At what share of Ni replaced by Pd does the net spin moment per atom of Ni (fcc) reach 0.59 μB, within 0.01 μB? Calculations with PBE in GPAW 26.7.0 answer the question. The atomic positions and cells come from an earlier relaxation with PBEsol. The calculations could be run only at 0, 25, 50 and 75 %.

The first run, at 50 %, gives 0.51 μB. So far the value is too low. To learn which way to move, we also run at 75 %. That gives 0.33 μB. The change went the wrong way. The next run reverses course to 25 %. It returns 0.58 μB. It lies within the tolerance of the target. No further run is needed.